The search covers 14 crystals of space group P1. The goal is a band gap of 4.2 eV, within 0.1 eV. Each candidate is calculated in turn with PBEsol in VASP.

The table below gives the mean nearest-neighbour distance of each candidate, taken from earlier calculations.

```json
[
  {"candidate": "Al2Ga3InN6", "mean nearest-neighbour distance (Å)": 1.9240},
  {"candidate": "AlGa3In4As4P4", "mean nearest-neighbour distance (Å)": 2.4436},
  {"candidate": "Pt3Te2Se2S2", "mean nearest-neighbour distance (Å)": 2.5051},
  {"candidate": "Mg2Ag4Ge2Te5S3", "mean nearest-neighbour distance (Å)": 2.4534},
  {"candidate": "Al2Ga4As5P", "mean nearest-neighbour distance (Å)": 2.4136},
  {"candidate": "TiGe2S2O4", "mean nearest-neighbour distance (Å)": 1.8593},
  {"candidate": "Zr3WO8", "mean nearest-neighbour distance (Å)": 2.0531},
  {"candidate": "AlGaIn2N4", "mean nearest-neighbour distance (Å)": 1.9626},
  {"candidate": "SiGeO4", "mean nearest-neighbour distance (Å)": 1.6594},
  {"candidate": "Si2SnS3O3", "mean nearest-neighbour distance (Å)": 1.8312},
  {"candidate": "Ga6Sb2As3P", "mean nearest-neighbour distance (Å)": 2.4442},
  {"candidate": "Hf3TiSe8", "mean nearest-neighbour distance (Å)": 2.5846},
  {"candidate": "KCrSbAsS7", "mean nearest-neighbour distance (Å)": 2.3589},
  {"candidate": "MgZnCd2TeS3", "mean nearest-neighbour distance (Å)": 2.4333}
]
```

For crystals of space group P1, earlier results link mean nearest-neighbour distance and band gap. A larger mean nearest-neighbour distance usually comes with a smaller band gap. The next candidate is chosen on this basis.

The search starts with TiGe2S2O4. The result is 2.3 eV. That is too low. The next candidate has a smaller mean nearest-neighbour distance. It is SiGeO4, at 1.6594 Å, and it gives 4.2 eV. SiGeO4 gives 4.2 eV, which meets the target of 4.2 eV. The search needed two runs.